**Searching among crystals that contain copper for a target Debye temperature**

The task is to find, among 13 crystals that contain copper, a crystal whose Debye temperature is 437.86 K, within 10.00 K. Each candidate is calculated in turn with PBEsol as implemented in Quantum ESPRESSO. The volume per atom of each candidate is known from earlier calculations and is listed in the following table.

\begin{tabular}{lr}
\hline
candidate & volume per atom (Å³) \\
\hline
ScInCu2O4 (R-3m) & 13.0 \\
KCu4S3 (P4/mmm) & 16.6 \\
Al3Cu5 (Cmmm) & 12.4 \\
HfCu (CsCl type) & 16.2 \\
Cu4Br3Cl (P-43m) & 21.0 \\
Al2CuIr (P4/mmm) & 13.1 \\
Li2CuPb (F-43m) & 16.0 \\
Cu4ICl3 (P-43m) & 20.2 \\
ScGaCu2O4 (P-3m1) & 11.7 \\
CuRhO2 (R-3m) & 11.5 \\
YCuAs2 (P4/nmm) & 18.1 \\
Li2CuGe (F-43m) & 12.7 \\
TiAlCu (P3m1) & 14.3 \\
\hline
\end{tabular}

Earlier results for crystals that contain copper show a tendency for the Debye temperature to be lower when the volume per atom is larger. This is used to guide the selection.

For TiAlCu, the first candidate, the Debye temperature comes out as 406.19 K.

The result lies below the target. Moving to a smaller volume per atom, we calculate Al2CuIr (volume per atom 13.1 Å³) and find 407.92 K.

The value falls short of the target, so we turn to a smaller volume per atom and calculate Al3Cu5 (12.4 Å³), which yields 434.07 K.

This crystal matches the target of 437.86 K within the tolerance and is the one that was looked for.